Selecting among sheets that contain chlorine by maximum atomic spin moment

Here the aim is to find, among 9 sheets that contain chlorine, one with a maximum atomic spin moment of 3.016 μB, within 0.200 μB. The calculations use PBE in VASP and cover one candidate at a time. For each candidate, the mean nearest-neighbour distance is already known from earlier calculations. The following table gives these values.

```
candidate  mean nearest-neighbour distance (Å)
MnCl2                                   2.5505
Cr2ICl5                                 2.4031
IrRuCl6                                 2.3666
MnZnCl4                                 2.5051
Mg3CuCl8                                2.4620
Cr2I5Cl                                 2.6040
Ti2Br3Cl3                               2.4908
ZnCuPCl                                 2.3057
NiCl2                                   2.4022
```

Among sheets that contain chlorine, the mean nearest-neighbour distance and the maximum atomic spin moment mostly rise together. So a larger mean nearest-neighbour distance points to a larger maximum atomic spin moment. This guides the next choice.

The first calculation is for IrRuCl6. Its maximum atomic spin moment is 0.695 μB. The result is too low. The next candidate is Ti2Br3Cl3, with a larger mean nearest-neighbour distance of 2.4908 Å. It gives 0.862 μB. This is too low. So the next candidate should have a larger mean nearest-neighbour distance. It is Cr2I5Cl, with a mean nearest-neighbour distance of 2.6040 Å. It gives 2.992 μB. So this crystal meets the target of 3.016 μB. The search stops.